# Crystals of the NiAs type that contain antimony: selection by density of states near the Fermi level

Target: density of states near the Fermi level of 0.466 states/eV per atom, tolerance 0.010 states/eV per atom, among 10 crystals of the NiAs type that contain antimony. Density of states near the Fermi level is computed per candidate, using r2SCAN in VASP.

Earlier calculations supply volume per atom for all candidates, listed below.

| candidate | volume per atom (Å³) |
|---|---|
| AlSb | 23.40 |
| TiSb | 22.04 |
| NiSb | 17.11 |
| MoSb | 21.37 |
| CrSb | 21.14 |
| SbS | 22.59 |
| CoSb | 16.50 |
| MnSb | 21.65 |
| PdSb | 20.62 |
| YSb | 30.82 |

Earlier results on crystals of the NiAs type that contain antimony show a trend: where volume per atom is larger, density of states near the Fermi level is mostly lower. Candidates are chosen with this in mind.

Run 1, MnSb: 0.402 states/eV per atom. The result is below target, so CrSb, with a smaller volume per atom of 21.14 Å³, is next. It gives 0.470 states/eV per atom. Target met. This crystal ends the search after two runs.